### Searching crystals of space group I-42m that contain tellurium for a target elastic constant C44

The goal is a crystal with an elastic constant C44 of 9 GPa, within 1 GPa. The candidates are 12 crystals of space group I-42m that contain tellurium. We compute them one after another with PBEsol in the unnamed code. Previous calculations provide the formation energy for all candidates. The table below collects them.

| candidate | formation energy (eV/atom) |
|---|---|
| Mg2AlAuTe4 | −0.517 |
| Ga4GeSb2Te | −0.136 |
| Mg2GaAgTe4 | −0.510 |
| Li2HgPbTe4 | −0.371 |
| CdAu2SiTe4 | −0.070 |
| CdAg2SnTe4 | −0.155 |
| Li2CdSiTe4 | −0.478 |
| MgCu2GeTe4 | −0.228 |
| Mg2AlCuTe4 | −0.534 |
| CdAu2GeTe4 | −0.073 |
| Mg2AlAgTe4 | −0.555 |
| Cu2HgGeTe4 | −0.083 |

Among crystals of space group I-42m that contain tellurium, those with a higher formation energy mostly have a higher elastic constant C44, according to earlier results. The search uses this trend.

The search begins with CdAu2SiTe4. Its elastic constant C44 is 24 GPa.

The value lies above the target, so we move to a lower formation energy. Li2CdSiTe4 has −0.478 eV/atom and gives 10 GPa.

This crystal is therefore the one sought, and the search ends.